Target: a volume per atom of 21.01 Å³ for CaS (rock salt), within 0.06 Å³. The pressure is varied. Runs use LDA in CP2K. Runs are available only at 0, 1, 2, 3 and 4 GPa.

First run: 0 GPa, giving 21.88 Å³. Current value: too high. It is known that pressure lowers the volume per atom. That points to 1 GPa, which gives 21.57 Å³. By a straight line through the last two results, the target lies near 2.8 GPa. So the next run is at 3 GPa. It gives 21.00 Å³. This is within the tolerance. The search ends.